Calculations with SevenNet-l3i5 in SevenNet were used to find the thickness of a film with (11-20) faces that brings the mean nearest-neighbour distance of HgZnTe2 (R3m) to 2.6955 Å within 0.0020 Å. Within this data set, the setting takes the values 4.5, 6.8, 9.1 and 11.3 Å only.

The search starts at 9.1 Å, with a result of 2.6841 Å. Too low. With only one run, the direction is unknown, so 4.5 Å was tried next. The result is 2.6591 Å. The direction of the last step was wrong. Reversing it, the run at 11.3 Å gives 2.6962 Å. The result agrees with the target of 2.6955 Å within the tolerance, so no further runs were made.